This search looks for the thickness of a film with (110) faces at which AlRu (CsCl type) reaches a mean nearest-neighbour distance of 2.5645 Å, within 0.0010 Å. I ran the calculations with PET-MAD-S 1.6 in UPET. Only the settings 4.2, 8.5, 12.7 and 17 Å are open to me for calculations.

At 8.5 Å, the first result was 2.5572 Å. The value is below the target. To find the direction, I tried 17 Å, which gave 2.5679 Å. Since 8.5 Å and 17 Å bracket the target, I tried 12.7 Å, between them, and got 2.5643 Å. The result lies within the tolerance of the target, so no further runs are needed.